Using VASP with optB86b-vdW, the maximum zone-centre phonon frequency without LO shift is calculated for candidates from 12 crystals that contain selenium, one at a time, until one reaches 451.7 cm⁻¹ within 10.0 cm⁻¹. Earlier calculations give the following values of mean nearest-neighbour distance for the candidates.

| candidate | structure | mean nearest-neighbour distance (Å) |
|---|---|---|
| In2TeSe | R3m | 2.765 |
| MoSe2 | P6_3/mmc | 2.538 |
| ZrHfSe4 | P-4m2 | 2.673 |
| BeCdSeS | P3m1 | 2.299 |
| WSe2 | P6_3/mmc | 2.546 |
| HfSe2 | CdI2 type | 2.674 |
| Pb4TeSe3 | Pm-3m | 3.126 |
| CdSe | zinc blende | 2.663 |
| MgScSe2I | I-4m2 | 2.664 |
| ZnHgSe2 | R3m | 2.522 |
| Al2TeSe | R3m | 2.565 |
| WMoSe2S2 | P-6m2 | 2.478 |

Among crystals that contain selenium, a larger mean nearest-neighbour distance has mostly gone with a lower maximum zone-centre phonon frequency without LO shift in earlier results. This trend is used to choose which candidate to try.

First to be calculated is HfSe2, with a maximum zone-centre phonon frequency without LO shift of 215.9 cm⁻¹. Since the result is below the target, BeCdSeS is chosen next for its smaller mean nearest-neighbour distance of 2.299 Å. Its result is 505.6 cm⁻¹. With the value above the target, a candidate with a larger mean nearest-neighbour distance is needed, and WMoSe2S2 (2.478 Å) gives 448.5 cm⁻¹. With this the search is complete after three runs: this is the crystal required.